We want the share of Si replaced by Sn that brings the lattice parameter a of SiO2 (P6_322) to 5.168 Å, with a tolerance of 0.030 Å. To find it, we run calculations with r2SCAN-L in VASP at several settings. For this exercise, a calculation can be done at 0, 25, 50, 75 and 100 %, but not in between or beyond these values.

The first run, at 0 %, gives 5.013 Å. We began at one end of the range and got a value below the target. The search can only continue in one direction now. Trying 25 % gives 5.150 Å. That is within the tolerance of the target, so no further runs are needed.